At which isotropic strain does the pressure of PbF2 (fluorite) equal -4.8 GPa, within 0.3 GPa? The question is answered by PBE calculations in the unnamed plane-wave code. Runs are restricted to the settings -3, -2.5, -2, -1.5, -1, -0.5, +0.5, +1, +1.5, +2.5 and +3 %.

The search begins at +0.5 %, where the result is -1.0 GPa.

At this stage the result was too high. It is known that compressing the lattice raises the pressure. Accordingly, the search moved to +3 %, where the calculated value was -4.8 GPa. As this is within the tolerance of the target value, no further runs were made. The search required two runs.